We search for the biaxial strain in the (0001) plane at which the density of YB2 (P6/mmm) reaches 5.317 g/cm³ within 0.010 g/cm³, using MACE-MPA-0 calculations in MACE 0.3.16. The available settings are limited to -3.6, -2.4, -1.2 and 0 %.

Our starting point is 0 %, with a result of 5.120 g/cm³.

The current value is too low. Since stretching a crystal usually lowers its density, the next run uses -2.4 % and gives 5.316 g/cm³. The result meets the target of 5.317 g/cm³ within the tolerance, so the search stops after two runs.